Screening crystals of space group P3m1 that contain sulfur for a chosen value of the volume per atom

Which of 12 crystals of space group P3m1 that contain sulfur has a volume per atom of 26.799 Å³, to within 0.300 Å³? We calculate the volume per atom with PBE in Quantum ESPRESSO, one candidate at a time. As a guide, the following table lists the mean atomic mass of each candidate, which is known beforehand.

| candidate | mean atomic mass (u) |
|---|---|
| HgPbS2 | 118.0 |
| Hg4TeSeS2 | 134.1 |
| NaLiSO | 19.5 |
| CdHg3S4 | 105.3 |
| MgCd5Se3S3 | 76.6 |
| Cd2HgS3 | 86.9 |
| MgZn2CdS4 | 49.5 |
| ZnCd2SeS2 | 72.2 |
| MgCd2S3 | 57.6 |
| Na2Li2Se3S | 41.1 |
| Cd6TeSe2S3 | 88.0 |
| Zn4TeSe2S | 72.4 |

The choice is guided by what earlier results show for crystals of space group P3m1 that contain sulfur, namely that a higher mean atomic mass mostly comes with a larger volume per atom.

1. Our first choice is Hg4TeSeS2. Its volume per atom is 30.344 Å³.
2. That is too high, so next we take a crystal with a lower mean atomic mass: CdHg3S4, whose mean atomic mass is 105.3 u. It gives 26.647 Å³.

The search is therefore over: this crystal meets the requirement.